We search 10 crystals of space group Cm for a Debye temperature of 648.3 K, allowing a tolerance of 20.0 K. Each candidate is treated individually with MACE at the MACE-MPA-0 level.

The mean atomic mass of each candidate, already known, is listed below.

| candidate | mean atomic mass (u) |
|---|---|
| SiGe2C3 | 34.90 |
| GaCd2CuTe4 | 108.56 |
| YSc4AlN6 | 31.65 |
| GaInSb2 | 107.02 |
| MgInAgSe3 | 80.65 |
| CoPd2Pt | 116.71 |
| MgCd2CoO4 | 46.51 |
| HfTi2WO8 | 48.84 |
| Zr4Si5Ge3 | 60.27 |
| VW2SiGe5 | 89.98 |

As earlier results for crystals of space group Cm show, candidates whose mean atomic mass is higher usually have a Debye temperature that is lower. The search is steered by this trend. We begin with HfTi2WO8, for which the Debye temperature comes out as 373.9 K. The value lies below the target. The next candidate, YSc4AlN6, has a lower mean atomic mass of 31.65 u and gives 764.6 K. A linear estimate from the two most recent results suggests a mean atomic mass of approximately 36.77 u. The nearest remaining candidate is SiGe2C3, with 34.90 u, which yields 535.2 K. After three runs, no crystal satisfying the criterion was identified. The closest result is 535.2 K for SiGe2C3. According to the guiding rule and the data collected, the sought crystal should exhibit a mean atomic mass between 31.65 u and 34.90 u, and none of the candidates not yet examined lies there.